We require the biaxial strain in the (0001) plane that brings the maximum atomic spin moment of Co2Ru4WMo (P-6m2) to 1.32 μB (tolerance 0.01 μB). Runs were made with VASP 6.6.1 at the PBE level. The settings that can be calculated are -2, -1, 0, +1 and +2 %. Values in between cannot be run.

At 0 % the result is 1.35 μB.

This is too high, and a single run does not show which way to go, so a second run was made at -1 %. It gives 1.32 μB.

The search is complete after two runs: -1 %, with a value of 1.32 μB.